Using r2SCAN in the unnamed plane-wave code, the maximum zone-centre phonon frequency without LO shift is calculated candidate by candidate until one of the 16 crystals of three elements comes within 20.0 cm⁻¹ of 186.8 cm⁻¹. Each candidate's volume per atom comes from earlier calculations and is shown in the following table.

<table>
<tr><th>candidate</th><th>structure</th><th>volume per atom (Å³)</th></tr>
<tr><td>Na3VO4</td><td>I-42m</td><td>14.7</td></tr>
<tr><td>LiAuO</td><td>Fddd</td><td>12.9</td></tr>
<tr><td>Ta2VN3</td><td>P-6</td><td>10.7</td></tr>
<tr><td>NbAl2Ni</td><td>Heusler</td><td>14.3</td></tr>
<tr><td>LaPtSb</td><td>P-6m2</td><td>25.6</td></tr>
<tr><td>HfSnO4</td><td>P4/mmm</td><td>10.8</td></tr>
<tr><td>TiMoGe</td><td>P3m1</td><td>16.5</td></tr>
<tr><td>BaWO4</td><td>I4_1/a</td><td>16.8</td></tr>
<tr><td>BaZrS3</td><td>Pnma</td><td>24.8</td></tr>
<tr><td>ScVO4</td><td>I4_1/a</td><td>10.4</td></tr>
<tr><td>AlBP2</td><td>P-4m2</td><td>15.9</td></tr>
<tr><td>Al5InP6</td><td>Pmm2</td><td>21.3</td></tr>
<tr><td>Ga2PN</td><td>P3m1</td><td>15.6</td></tr>
<tr><td>LaNi2Ge2</td><td>I4/mmm</td><td>17.3</td></tr>
<tr><td>La2Ti2O7</td><td>Fd-3m</td><td>12.9</td></tr>
<tr><td>Hf3SnO8</td><td>P-43m</td><td>11.1</td></tr>
</table>

Guided by earlier results for crystals of three elements, the search assumes that a larger volume per atom mostly means a lower maximum zone-centre phonon frequency without LO shift.

A first calculation for Hf3SnO8 yields a maximum zone-centre phonon frequency without LO shift of 735.2 cm⁻¹. The result exceeds the target. Moving to a larger volume per atom, the next candidate is Al5InP6 (21.3 Å³), which gives 459.9 cm⁻¹. Too high. The search turns to LaPtSb, whose volume per atom of 25.6 Å³ is larger, and finds 184.0 cm⁻¹. The search ends here, since this crystal meets the target of 186.8 cm⁻¹.